At what biaxial strain in the (0001) plane does Zr3Si3N8 (R3) have an in-plane stress of 6.213 GPa, within 0.600 GPa? PET-OMat-S runs in UPET 0.3.1 are used to find out. The available settings are -2.4, -1.2, +1.2 and +2.4 %, and nothing in between can be run.

Run one: +1.2 %, giving 2.713 GPa.

The value so far is too low. Since more stretching needs more tensile stress, the next setting is +2.4 %. It gives 5.818 GPa. Close enough to 6.213 GPa. The search stops after two runs.